Selecting one of the films that contain iridium by its density of states near the Fermi level

Calculations with PBE in VASP 6.6.1 were made one candidate at a time to find which of 13 films that contain iridium had a density of states near the Fermi level of 0.388 states/eV per atom, with a tolerance of 0.020 states/eV per atom. For each candidate, the mean nearest-neighbour distance was available from previous calculations, as the table shows.

```
candidate,crystal structure,film,mean nearest-neighbour distance (Å)
Nb2Zn3Ir3(111),–,"9 Å, Ir at the surface",2.6614
Ir3Te4S2(100),–,"10 Å, S at the surface",2.5170
Co2IrRuSi4(001),–,"9 Å, Ru at the surface",2.3392
NiIrSi2(100),Pmn2_1,12.2 Å,2.3320
Al3NiCuIr(110),P4mm,4.2 Å,2.4959
NbIrGe(001),Pnma,3.7 Å,2.5708
IrWO4(010),Cmmm,13.5 Å,1.9752
HfIr3(111),Cu3Au type,4.6 Å,2.6859
IrSi(001),Pnma,6.3 Å,2.3844
Al3PtIr(11-20),P3m1,8.4 Å,2.5057
CoIrRu2(100),I4/mmm,5.6 Å,2.5659
Ni2IrRuSi4(010),–,"12 Å, Ru at the surface",2.3190
NbIr3(111),–,"9 Å, Ir at the surface",2.6667
```

For films that contain iridium, earlier work had found that the density of states near the Fermi level tended to be higher when the mean nearest-neighbour distance was larger. This served as a guide in choosing candidates. A first calculation, for Ir3Te4S2(100), gave a density of states near the Fermi level of 0.682 states/eV per atom. As the value was above the target, IrSi(001) was calculated next, having a smaller mean nearest-neighbour distance, 2.3844 Å. It gave 0.388 states/eV per atom. The crystal examined last was accordingly the one being looked for.